To find the biaxial strain in the (001) plane at which the maximum zone-centre phonon frequency without LO shift of GaN (rock salt) comes to 378.94 cm⁻¹ (within 10.00 cm⁻¹), I did a series of LDA calculations with CP2K. Keep in mind that the calculations can only be done at -4.5, -3, -1.5 and 0 %.

I started at 0 %, which gave 243.30 cm⁻¹.

Because the starting run was at the edge of the settings and fell short, the candidates narrowed to one side. Running −3 % gave 384.07 cm⁻¹. With that, the target of 378.94 cm⁻¹ is met within the tolerance, and the search is done.